The effective electron mass of 10 crystals that contain nickel is to be calculated with r2SCAN in VASP, one candidate at a time, until one meets 2.892 mₑ within 0.060 mₑ.

The minimum direct gap of each candidate is known from earlier calculations and is listed in the following table.

| candidate | structure | minimum direct gap (eV) |
|---|---|---|
| YTaNi2Sn2 | R3m | 0.944 |
| La2CdNiO6 | R-3 | 1.645 |
| NiF2 | P4_2/mnm | 3.046 |
| Ti2NiPtGe2 | P-4m2 | 0.743 |
| HfNiGe | half-Heusler | 1.529 |
| TiNiO3 | R3c | 2.254 |
| Na2NiO2 | Immm | 1.681 |
| TiNiSn | half-Heusler | 1.344 |
| Hf4NiPt3Ge4 | R3m | 1.507 |
| Zr2NiPtGe2 | P-4m2 | 0.836 |

Earlier results for crystals that contain nickel show that those with a larger minimum direct gap mostly have a larger effective electron mass, and this guided the choice of candidates.

For the first candidate, La2CdNiO6, the calculation gives 2.201 mₑ.

The value falls short of the target, so the next candidate has a larger minimum direct gap. This is TiNiO3, with 2.254 eV, and it gives 2.869 mₑ.

This crystal therefore meets the target of 2.892 mₑ, which completes the search after two runs.